## Setting the transverse strain of VO2 (rutile) through the choice of strain along [110] under uniaxial stress

For VO2 (rutile), which strain along [110] under uniaxial stress brings the transverse strain to 0.27 %, within 0.03 %? Each trial is a PBEsol calculation in Quantum ESPRESSO. The available settings are -1.5, -0.75, +0.75 and +1.5 %. There are no runs at any other setting.

At +1.5 %, the result is -0.24 %. We know that a crystal that is stretched in one direction usually shrinks across it. With the current value too low, that points to -0.75 %, and the run there gives 0.13 %. A straight line through the last two runs reaches the target at about -1.60 %. The nearest available setting is -1.5 %, which gives 0.27 %. That meets the target of 0.27 % within the tolerance, which ends the search.